Which of 11 crystals that contain nickel has a longitudinal speed of sound of 4.538 km/s, within 0.060 km/s? The longitudinal speed of sound is calculated with EAM in LAMMPS 22 Jul 2025, one candidate at a time. The table lists the volume per atom of each candidate, as obtained in earlier calculations.

| candidate | volume per atom (Å³) |
|---|---|
| FeCo3Ni (Cm) | 11.155 |
| FeNi2Au (Pmma) | 12.634 |
| Fe2Co6Ni6PdPt (I-42m) | 11.479 |
| Co5Ni4Pt (P3m1) | 11.396 |
| CoNiPt2 (R-3m) | 12.785 |
| NiCu7 (Fm-3m) | 11.767 |
| NiCu2Au (P2/m) | 13.020 |
| CoNiPdPt (Pm) | 12.862 |
| Fe4Co2NiPd (Pmma) | 11.959 |
| Fe2Ni5 (C2/m) | 10.537 |
| NiPd3 (C2/c) | 14.015 |

Earlier results for crystals that contain nickel show that a larger volume per atom mostly goes with a lower longitudinal speed of sound. This guides the choice among the candidates. Starting with FeNi2Au gives 3.828 km/s. Too low, hence a smaller volume per atom. NiCu7, at 11.767 Å³, gives 4.841 km/s. A straight line through the last two points calls for a volume per atom of about 12.026 Å³. Fe4Co2NiPd, whose volume per atom is 11.959 Å³, comes nearest and gives 4.797 km/s. Volume per atom of the wanted crystal, as inferred from the results and the search rule: between 11.959 Å³ and 12.634 Å³. No untried candidate lies in this range, so the search stops here. The closest value, 4.797 km/s, belongs to Fe4Co2NiPd.